The target is a lattice parameter b of 3.734 Å ± 0.002 Å for ZrSeS (C2/m). The share of S replaced by N is varied, and each setting is evaluated with r2SCAN+D3(BJ)-ATM in the unnamed code. The runs are restricted to the settings 0, 8.33, 12.5 and 25 %.

Starting at 12.5 % gave 3.712 Å. A value below the target was obtained, and one run alone gives no direction, so 0 % was tried next, with the result 3.735 Å. At 0 %, the result of 3.735 Å satisfies the target of 3.734 Å. In total, two runs were needed.